## Finding a crystal with a wanted density among crystals that contain zirconium

Which of these 13 crystals that contain zirconium reaches a density of 13.59 g/cm³, to within 0.20 g/cm³? To find out, we run PET-MAD-S 1.6 calculations in UPET 0.3.1, one crystal after another. Each candidate's mean atomic mass is available from the outset and is listed below.

| candidate | structure | mean atomic mass (u) |
|---|---|---|
| ZrHfSi2Ge4O16 | C2/m | 36 |
| Zr2VCN2 | P3m1 | 46 |
| Zr3Hf2SiCN3 | Imm2 | 71 |
| ZrW2 | cubic Laves | 153 |
| Zr2CN | Pnnm | 52 |
| ZrMoN2 | Pnnm | 54 |
| Sr2ZrO4 | I4/mmm | 47 |
| ZrSiGe | Fdd2 | 64 |
| Zr5Bi4 | P6_3/mcm | 144 |
| ZrTaN2 | C2/m | 75 |
| ZrAlPd | Imma | 75 |
| Zr3Hf2Ti3Si8 | Pmm2 | 62 |
| ZrTi3O8 | I-42m | 30 |

Previous results for crystals that contain zirconium show density mostly increasing with mean atomic mass, so the candidates are chosen with that in mind.

The first candidate is Zr2VCN2, and its density comes out at 6.73 g/cm³.

Since we fell short, the next choice is ZrW2, with a higher mean atomic mass of 153 u. Its result is 13.64 g/cm³.

This crystal meets the target within the tolerance. The search took two runs in total.